Target: a lattice parameter a of 3.3731 Å for Si2GeC (Pmn2_1), with a tolerance of 0.0060 Å. The setting to vary is the share of Si replaced by Al, and the calculations use PBEsol in GPAW 26.7.0. The settings available for the runs are 0, 6.25, 12.5 and 25 %, and no others.

The first run, at 25 %, gives 3.2338 Å. The value from the first run, made at the extreme setting, is too low. With only one direction left, we take 12.5 % next. The result is 3.3245 Å. A straight line through the last two runs reaches the target at about 5.8 %. The nearest available setting is 6.25 %, which gives 3.3693 Å. That result is close enough to the target of 3.3731 Å, and we stop after three runs.